# Finding a chosen mean nearest-neighbour distance among crystals that contain mercury

Here the question is which of 8 crystals that contain mercury gives a mean nearest-neighbour distance of 2.0720 Å. A deviation of 0.0500 Å is allowed. The mean nearest-neighbour distance is calculated candidate by candidate, using PBE+D3(BJ) in Quantum ESPRESSO. The mean atomic mass is already available for all candidates. The table gives it.

| candidate | structure | mean atomic mass (u) |
|---|---|---|
| Hg6AsP | P-6m2 | 163.7 |
| Hg2GeO4 | Fddd | 76.8 |
| HgBiO2 | C2/m | 110.4 |
| AuHg | NiAs type | 198.8 |
| Hg2AsI | R3m | 150.8 |
| Hg2PCl | P3m1 | 116.9 |
| Cs2HgTe | Heusler | 148.5 |
| HgPb2I6 | P3m1 | 152.9 |

Earlier results for crystals that contain mercury show a trend. Those with a higher mean atomic mass mostly have a larger mean nearest-neighbour distance. This guides the choice. First comes Cs2HgTe. Its result is 3.8500 Å. The result is above the target. A crystal with a lower mean atomic mass is needed. Hg2GeO4 has a mean atomic mass of 76.8 u, and it gives 1.8640 Å. That is too low. So the next crystal should have a higher mean atomic mass. The choice is HgBiO2, with a mean atomic mass of 110.4 u. It gives 2.2193 Å. Consider where the search now stands. Judging by the results and the search rule, the wanted mean atomic mass lies between 76.8 u and 110.4 u. Every candidate still untried falls outside this interval. The best result so far is that of HgBiO2. It reached 2.2193 Å. The search therefore closes without a match.